Among 15 crystals of space group I-42m, I want one whose effective electron mass is 0.679 mₑ, within 0.020 mₑ. I run PBEsol in VASP, one candidate after another. The minimum direct gap of every candidate is already known from earlier calculations. I list them here.

| candidate | minimum direct gap (eV) |
|---|---|
| Cs2HgSnTe4 | 1.06 |
| GaCd2AgTe4 | 0.44 |
| Be2GaCuS4 | 2.38 |
| RbAg2PS4 | 1.72 |
| ScAgSn2O6 | 1.55 |
| Zn2InAgSe4 | 0.40 |
| ScAl2BiO6 | 2.64 |
| Cu2HgI4 | 0.60 |
| KAg2PS4 | 1.70 |
| CaLi2GeO4 | 4.36 |
| NaAg2PS4 | 1.96 |
| ZrHf2TiO8 | 3.49 |
| BaNa2SiSe4 | 2.17 |
| ZnIn2Se4 | 0.80 |
| AlCd2AgSe4 | 0.71 |

My choice follows earlier results for crystals of space group I-42m, in which the effective electron mass is mostly larger where the minimum direct gap is larger.

ZnIn2Se4 comes first. It gives 0.098 mₑ. Too low a result was obtained, and the next candidate, NaAg2PS4, was picked for its larger minimum direct gap of 1.96 eV. Its result is 0.236 mₑ. That is below the target. Next is ScAl2BiO6, with a larger minimum direct gap of 2.64 eV. Result: 0.308 mₑ. Below target. The next choice is ZrHf2TiO8, with a larger minimum direct gap of 3.49 eV, giving 2.740 mₑ. I made four runs in total and found nothing. Judging by those results and the search rule, the wanted minimum direct gap lies between 2.64 eV and 3.49 eV. I have no untried candidate there. The closest I got was 0.308 mₑ, for ScAl2BiO6.